Calculations with CHGNet 0.3.0, run in the chgnet package, are used here to find which of 13 films with (0001) faces has a surface energy of 0.33 J/m², within a tolerance of 0.06 J/m², testing one candidate at a time.

The table below gives the mean nearest-neighbour distance for each candidate, taken from earlier calculations.

\begin{tabular}{lrrr}
\hline
candidate & crystal structure & film & mean nearest-neighbour distance (Å) \\
\hline
Ir(0001) & hcp & 15.6 Å & 2.687 \\
Fe3Co2(0001) & R-3m & 12.3 Å & 2.389 \\
VSi2(0001) & P6\_422 & 8.4 Å & 2.480 \\
WSn2(0001) & P6\_222 & 5.0 Å & 2.695 \\
Al(0001) & P6\_3/mmc & 16.2 Å & 2.838 \\
Ni(0001) & hcp & 4.0 Å & 2.440 \\
TaGe2(0001) & P6\_222 & 6.8 Å & 2.695 \\
NbGe2(0001) & P6\_222 & 9.1 Å & 2.682 \\
Ti(0001) & hcp & 9.2 Å & 2.750 \\
CrSi2(0001) & P6\_222 & 8.4 Å & 2.419 \\
Mg2Au3(0001) & P-3m1 & 11.2 Å & 2.743 \\
Fe3Mo(0001) & P6\_3/mmc & 4.0 Å & 2.521 \\
Cu(0001) & P6\_3/mmc & 6.2 Å & 2.530 \\
\hline
\end{tabular}

In earlier results for films with (0001) faces, the mean nearest-neighbour distance and the surface energy have mostly moved in opposite directions, so that a larger mean nearest-neighbour distance meant a lower surface energy. The search follows this trend.

Starting with NbGe2(0001), we find a surface energy of 0.70 J/m². Too high, so we move to a larger mean nearest-neighbour distance. The choice is Ti(0001), whose mean nearest-neighbour distance is 2.750 Å, and its result is 0.63 J/m². The result is above the target. Turning to a crystal with a larger mean nearest-neighbour distance, we pick Al(0001) (2.838 Å) and get 0.37 J/m². With this, the target of 0.33 J/m² is met within the tolerance, and the search among the crystals is over.